This section searches 12 crystals of the NiAs type for a maximum zone-centre phonon frequency without LO shift of 164.0 cm⁻¹, within 10.0 cm⁻¹. Calculations are done individually with UPET, using PET-OMAD-S.

Known values of the mean atomic mass for all candidates are given in the following table.

| candidate | mean atomic mass (u) |
|---|---|
| CoBi | 134.0 |
| ZrN | 52.6 |
| RhTe | 115.3 |
| NiSb | 90.2 |
| TiSn | 83.3 |
| PtBi | 202.0 |
| NiTe | 93.1 |
| ZnPt | 130.2 |
| PdGe | 89.5 |
| CdSe | 95.7 |
| PdSb | 114.1 |
| MoP | 63.5 |

The selection uses a trend from earlier results for crystals of the NiAs type: where the mean atomic mass is higher, the maximum zone-centre phonon frequency without LO shift is mostly lower.

Starting with NiSb, the result is 257.2 cm⁻¹. Above target. Next is RhTe, with a higher mean atomic mass (115.3 u). Result: 205.9 cm⁻¹. The linear estimate is a mean atomic mass of about 135.8 u. Among the candidates not yet calculated, CoBi is closest with 134.0 u. It gives 223.1 cm⁻¹. Contrary to expectation, CoBi lies further from the target. Factors other than the mean atomic mass evidently matter, and the search goes on. Since the value is above the target, PtBi is chosen next for its higher mean atomic mass of 202.0 u. It yields 166.7 cm⁻¹. With this result the target of 164.0 cm⁻¹ is met. This is the crystal sought.